Finding the pressure that gives AsI3 (R-3) a wanted band gap

Question: at what pressure is the band gap of AsI3 (R-3) equal to 2.209 eV, within 0.010 eV? Method: r2SCAN+D3(BJ) calculations with GPAW. Keep in mind that runs can be done at 0, 0.5, 1 and 1.5 GPa and nowhere in between.

A first run at 0 GPa gives 2.364 eV. The first result, taken at an end of the range, was too high. That leaves settings on one side only, so we go on with 0.5 GPa, which yields 2.212 eV. The result is within the tolerance, so no more runs are needed. The search took two runs.